This entry searches 16 crystals of space group R-3m for one with a formation energy of -0.407 eV/atom, within 0.100 eV/atom. Each candidate is calculated in turn with LDA in VASP. Here are the candidates together with their mean nearest-neighbour distance, as found in earlier calculations.

| candidate | mean nearest-neighbour distance (Å) |
|---|---|
| Ta4NbC5 | 2.21 |
| Zr2Hf3N5 | 2.23 |
| Hf2Al3Ir | 2.70 |
| SrCaO2 | 2.43 |
| Ti2CN | 2.11 |
| CsICl2 | 2.77 |
| ZrGeO4 | 2.09 |
| AlIr | 2.59 |
| NiRu | 2.54 |
| Zr6TiN7 | 2.23 |
| ZrTiN2 | 2.16 |
| Pb4Te3Se | 3.13 |
| ZrHfO4 | 2.16 |
| In2SbP | 2.79 |
| RbKGe2O3 | 2.14 |
| LiICl2 | 2.31 |

In earlier results for crystals of space group R-3m, the ones with a larger mean nearest-neighbour distance mostly had a higher formation energy as well. This serves as a guide for the search.

A first calculation for ZrTiN2 yields a formation energy of -2.138 eV/atom.

To bring the value up, a crystal with a larger mean nearest-neighbour distance is needed. AlIr, with a mean nearest-neighbour distance of 2.59 Å, gives -0.626 eV/atom.

Drawing a straight line through the two latest results, the target should lie near a mean nearest-neighbour distance of 2.65 Å. The closest remaining candidate is Hf2Al3Ir (2.70 Å), which yields -0.714 eV/atom.

This does not follow the rule of thumb: Hf2Al3Ir moves away from the target. Other factors besides the mean nearest-neighbour distance play a part, so more candidates are tried. Since the result is below the target, a crystal with a larger mean nearest-neighbour distance comes next. CsICl2, at 2.77 Å, gives -1.439 eV/atom.

CsICl2 breaks the rule of thumb, moving away from the target. So the mean nearest-neighbour distance is only a rough guide, and the search goes on from here. To bring the value up, a crystal with a larger mean nearest-neighbour distance is needed. Pb4Te3Se, with a mean nearest-neighbour distance of 3.13 Å, gives -0.403 eV/atom.

That matches -0.407 eV/atom within the tolerance, so this crystal is the one sought, found after five runs.